Calculations with PBE+D3(BJ) in SIESTA were run on one candidate at a time to find which of 11 films that contain zinc had an electron affinity of 4.0 eV, within 0.1 eV. These calculations started from structures that had already been relaxed with PBE.

Values of band gap for each candidate, taken from earlier calculations, were as follows.

| candidate | crystal structure | film | band gap (eV) |
|---|---|---|---|
| Mg3ZnO4(110) | P4/mmm | 4.3 Å | 2.5 |
| ZnS(11-20) | R3m | 5.8 Å | 3.0 |
| ZnSiN2(010) | Pna2_1 | 15.8 Å | 2.7 |
| Zn4CdTeS4(11-20) | R3m | 6.0 Å | 2.1 |
| ZnCdTe2(11-20) | P3m1 | 9.0 Å | 1.9 |
| Zn2SeS(11-20) | P3m1 | 5.9 Å | 2.8 |
| Mg2ZnCdO4(11-20) | R3m | 7.8 Å | 1.3 |
| ZnCd2Te3(100) | I-4m2 | 6.8 Å | 1.7 |
| Zn3CdS4(11-20) | P3m1 | 5.9 Å | 2.7 |
| MgZnO2(100) | Pmn2_1 | 5.0 Å | 2.3 |
| Mg2ZnTe2S(11-20) | P3m1 | 4.3 Å | 2.7 |

For films that contain zinc, earlier results indicated that electron affinity mostly fell as band gap rose, with a larger band gap giving a smaller electron affinity. Candidates were chosen accordingly.

The first calculation, for ZnSiN2(010), gave 3.4 eV.

Being too low, the value called for a crystal with a smaller band gap. Zn4CdTeS4(11-20), at 2.1 eV, was chosen and gave 3.5 eV.

Since the last result fell short of the target, ZnCd2Te3(100) was tried next, as its band gap of 1.7 eV was smaller. It gave 3.5 eV.

To bring the value up toward the target, Mg2ZnCdO4(11-20) was taken next for its smaller band gap of 1.3 eV. The result was 4.3 eV.

The search ended without a match. Based on the results so far and the rule that guided the search, the wanted crystal was expected to have a band gap between 1.3 eV and 1.7 eV, but none of the untried candidates fell in that range. The closest result was that of Mg2ZnCdO4(11-20), at 4.3 eV.